Out of 14 crystals of four elements, which one comes to an elastic constant C33 of 345 GPa, within 30 GPa? We check the candidates one after another with PBEsol in the unnamed code. The mean nearest-neighbour distance of every candidate is known from previous calculations. Here they are:

| candidate | structure | mean nearest-neighbour distance (Å) |
|---|---|---|
| AlWAsC | P3m1 | 2.1326 |
| AlCd2AuSe4 | I-42m | 2.4870 |
| TaVCN | P3m1 | 2.1280 |
| CdAu2GeTe4 | I-42m | 2.6895 |
| TaV2CN2 | P3m1 | 2.0918 |
| ZrHfGe2O8 | I-4 | 1.8389 |
| TaMo2CN2 | P3m1 | 2.1713 |
| TaNbMoC3 | I4mm | 2.1790 |
| CaInAsO | P6_3mc | 2.2871 |
| HfVWC3 | P3m1 | 2.1525 |
| MnNiC2O6 | R-3 | 1.4537 |
| Zr2HfTaN4 | P-6m2 | 2.2285 |
| NbAlWC | P6_3mc | 2.2890 |
| Ga4CdBi4S | R3m | 2.6372 |

For crystals of four elements, earlier results show that mean nearest-neighbour distance and elastic constant C33 tend to move in opposite directions: a larger mean nearest-neighbour distance mostly means a lower elastic constant C33. We use this to pick the next candidate.

The search begins with Zr2HfTaN4, giving 568 GPa. The result is above the target, so we turn to a crystal with a larger mean nearest-neighbour distance, namely AlCd2AuSe4 (2.4870 Å), which gives 73 GPa. A linear estimate from the last two results points to a mean nearest-neighbour distance near 2.3450 Å. Of those still untested, NbAlWC is closest at 2.2890 Å, and it comes out at 340 GPa. That settles it: this crystal is the one we were after.